The question addressed here is what strain along [001] under uniaxial stress gives Ge (diamond) a uniaxial stress of -1.27 GPa, allowing a deviation of 0.20 GPa. It is answered by calculations with PBE in CP2K. Results can be obtained at -2, -1, +1 and +2 %, but not at intermediate or further settings.

The value obtained at -1 %, the starting point, is -0.80 GPa. The result up to this point is too high. Given that more stretching needs more tensile stress, the setting -2 % is taken next, and it gives -1.65 GPa. Between the adjacent settings -2 % and -1 %, the results bracket the target of -1.27 GPa, yet both lie outside the tolerance. The best available choice is therefore -2 %, which gives -1.65 GPa. By linear interpolation, the target corresponds to about -1.6 %.